# Finding the strain along [111] under uniaxial stress that gives BN (zinc blende) a chosen uniaxial stress

For BN (zinc blende), we look for the strain along [111] under uniaxial stress that gives a uniaxial stress of -23.85 GPa, to within 3.00 GPa. Each run is a PBEsol calculation in VASP 6.6.1. The choice is restricted to -3, -1.5, +1.5 and +3 %, since these are the only settings at which a run can be made.

Our first calculation is made at -3 %. It gives -31.96 GPa. So far the value is too low. Physics gives a clear hint here: more stretching needs more tensile stress. Following that hint, we move to -1.5 % and obtain -15.38 GPa. Here the search cannot succeed. The target of -23.85 GPa falls between the results for the adjacent settings -3 % and -1.5 %, and neither is within the tolerance. The nearer result belongs to -3 % and is -31.96 GPa. A straight-line estimate puts the target at about -2.3 %.